We want the pressure at which Ba2TiSnO6 (Fm-3m) has a minimum direct gap of 5.624 eV, give or take 0.010 eV. To find it we run PBE0 calculations with VASP. The starting point is a set of structures relaxed with r2SCAN, a different method from the one behind these results. Now, runs can be done at 0, 3, 6 and 9 GPa, but not at any other setting.

Beginning at 0 GPa, the result is 5.359 eV. An extreme setting was tried first, and its value is too low. The search therefore moves to the remaining side, starting with 3 GPa, which yields 5.467 eV. A straight line through the last two runs reaches the target at about 7.4 GPa. The nearest setting we can use is 6 GPa, and it gives 5.549 eV. Following a straight line through the last two results lands us near 8.7 GPa. Running at the closest setting, 9 GPa, we get 5.627 eV. That result is within the tolerance, and the search ends.